Selecting one of the crystals that contain sulfur by minimum direct gap

Which of 10 crystals that contain sulfur has a minimum direct gap of 1.98 eV, within 0.06 eV? I calculated the minimum direct gap with LDA in VASP, one candidate at a time.

I start from the mean nearest-neighbour distances obtained in earlier calculations, which the table below gives for each candidate.

```json
[
  {"candidate": "Zn3BeHg3S7", "structure": "R3m", "mean nearest-neighbour distance (Å)": 2.30},
  {"candidate": "HgPbS2", "structure": "R3m", "mean nearest-neighbour distance (Å)": 2.59},
  {"candidate": "ZrHfS4", "structure": "P-4m2", "mean nearest-neighbour distance (Å)": 2.51},
  {"candidate": "Li2Bi2Se3S", "structure": "Imm2", "mean nearest-neighbour distance (Å)": 2.73},
  {"candidate": "WMoSeS3", "structure": "Cm", "mean nearest-neighbour distance (Å)": 2.40},
  {"candidate": "BaCuSF", "structure": "P4/nmm", "mean nearest-neighbour distance (Å)": 2.46},
  {"candidate": "WS2", "structure": "R3m", "mean nearest-neighbour distance (Å)": 2.39},
  {"candidate": "ZnAlInS4", "structure": "I-4", "mean nearest-neighbour distance (Å)": 2.29},
  {"candidate": "Al2SeS", "structure": "P3m1", "mean nearest-neighbour distance (Å)": 2.37},
  {"candidate": "ZnS", "structure": "zinc blende", "mean nearest-neighbour distance (Å)": 2.30}
]
```

For crystals that contain sulfur, earlier results indicate that a larger mean nearest-neighbour distance mostly goes with a smaller value of minimum direct gap, and I chose the candidates with this in mind.

For the first candidate, ZnS, the minimum direct gap is 2.13 eV. Since the result is too high, the next candidate has a larger mean nearest-neighbour distance. I chose WS2 (2.39 Å), which gives 1.98 eV. The candidate WS2 gives 1.98 eV and meets the target of 1.98 eV, after two runs.